### Selecting among crystals that contain sodium by longitudinal speed of sound

Calculations with PET-MAD-S 1.6 in UPET 0.3.1 are used to search 11 crystals that contain sodium for one with a longitudinal speed of sound of 3.47 km/s, within 0.08 km/s. Only one candidate is calculated at a time. Earlier calculations give the volume per atom of the candidates, which is tabulated below.

| candidate | volume per atom (Å³) |
|---|---|
| NaIn3 (Cu3Au type) | 25.12 |
| Na2VBiO6 (R3) | 12.70 |
| Na5Ag3Se4 (P-43m) | 23.70 |
| CsNa3Se6 (Cm) | 28.83 |
| Cs2NaYCl6 (Fm-3m) | 31.01 |
| NaSc2AgSe4 (P4/mmm) | 21.53 |
| NaInW2O8 (I-4) | 11.97 |
| KNaNiF6 (F-43m) | 13.31 |
| Na2CuSbI6 (P4/m) | 36.57 |
| Na2Ag2TeSe (P4mm) | 23.75 |
| Na3Sc3Ag6AsP5 (P3) | 18.52 |

Earlier results for crystals that contain sodium show a tendency for a larger volume per atom to go with a lower longitudinal speed of sound, and this tendency guides the search.

The first candidate chosen is NaSc2AgSe4. Its longitudinal speed of sound is calculated as 5.22 km/s.

This is too high, so a crystal with a larger volume per atom is taken next: Na2CuSbI6, whose volume per atom is 36.57 Å³. It gives 2.71 km/s.

Drawing a straight line through the two most recent results places the target near a volume per atom of 32.02 Å³. The candidate closest to this is Cs2NaYCl6 (31.01 Å³), which yields 3.45 km/s.

For Cs2NaYCl6, a value of 3.45 km/s is found, which meets the target. The search is therefore complete after three runs.